The aim is to find which of 12 crystals of space group Immm has a Fermi velocity of 3.730 ×10⁵ m/s within 0.300 ×10⁵ m/s. Calculations with LDA in SIESTA treat the candidates one after the other. We list the mean nearest-neighbour distance of all candidates, taken from earlier calculations, in the table below.

| candidate | mean nearest-neighbour distance (Å) |
|---|---|
| NbPd2 | 2.76 |
| NiRu2 | 2.57 |
| NbMo3 | 2.71 |
| Rh2Ru | 2.63 |
| AgAu2 | 2.84 |
| TiMo3 | 2.67 |
| Rh2Ir | 2.65 |
| Pt2Mo | 2.70 |
| TiAl2 | 2.74 |
| Al2Cu | 2.65 |
| In2Pd | 2.83 |
| TiPd2 | 2.65 |

We select candidates using earlier results for crystals of space group Immm, in which a larger mean nearest-neighbour distance mostly accompanies a higher Fermi velocity.

Our first calculation, for Rh2Ir, gives 5.160 ×10⁵ m/s.

This is too high, so we turn to a crystal with a smaller mean nearest-neighbour distance: Rh2Ru, with a mean nearest-neighbour distance of 2.63 Å, gives 5.137 ×10⁵ m/s.

The result lies above the target, which points to NiRu2 with its smaller mean nearest-neighbour distance of 2.57 Å. It yields 3.935 ×10⁵ m/s.

This makes it the crystal sought, and the search stops here.